Screening crystals that contain indium by longitudinal speed of sound

Here we search 11 crystals that contain indium for a longitudinal speed of sound of 2.9 km/s, to within 0.1 km/s. Each candidate is calculated in turn with SevenNet-l3i5, using SevenNet. The table below shows each candidate's mean nearest-neighbour distance, as found in earlier calculations.

```
candidate            mean nearest-neighbour distance (Å)
MgGaInS4 (R3m)                                    2.4691
MnIn4Ni8Re3 (Pm-3m)                               2.5707
Sc2GaInO6 (P-6m2)                                 2.0548
Sc3In2N5 (C2/m)                                   2.2826
In6As4PN (Pmm2)                                   2.4875
AlGa2In2As5 (R3m)                                 2.5310
Al2GaIn5Sb5P3 (Pm)                                2.5977
AlGa2InS6 (Cm)                                    2.3224
YSc2InN4 (I-4m2)                                  2.2688
AlIn5Sb2As4 (C222)                                2.6465
In2CuSn2 (C2/c)                                   2.7853
```

Among crystals that contain indium, a larger mean nearest-neighbour distance has mostly gone with a lower longitudinal speed of sound in earlier results. That is used here to pick candidates.

First up is Sc2GaInO6, which gives 7.0 km/s.

That is too high, so a crystal with a larger mean nearest-neighbour distance is next: MnIn4Ni8Re3, whose mean nearest-neighbour distance is 2.5707 Å. It gives 4.1 km/s.

Using a linear estimate, a mean nearest-neighbour distance of about 2.7842 Å should hit the target. The best match left is In2CuSn2, with 2.7853 Å, and its result is 2.9 km/s.

After three runs, the answer is In2CuSn2, whose result of 2.9 km/s meets the target of 2.9 km/s.